I want to find the strain along [1-100] under uniaxial stress at which the volume per atom of BaTiO3 (R3m) reaches 13.48 Å³, within 0.01 Å³, using SevenNet-l3i5 calculations in SevenNet. The settings open to me are -3.6, -2.4, -1.2 and 0 %, and nothing else.

Run 1 at −3.6 %: 13.42 Å³. So far the result is too low. I know that stretching a crystal usually gives it more volume, so the next setting to try was −2.4 %. It gave 13.48 Å³. That matches 13.48 Å³ within tolerance. Done.